At which share of W replaced by Nb does the density of W3MoS8 (Pmm2) reach 6.22 g/cm³, within 0.10 g/cm³? We answer this with calculations using rev-vdW-DF2 in VASP 6.6.1. The calculations can be done only at 0, 33.3, 66.7 and 100 %.

We start at 66.7 %. The result is 5.38 g/cm³.

The value falls short of the target. A second run is needed to see the trend. At 0 % we get 6.97 g/cm³.

A linear estimate from the last two runs points to about 31 %. We take the nearest setting, 33.3 %. The result is 6.19 g/cm³.

This result matches 6.22 g/cm³ within the tolerance. So the search is complete.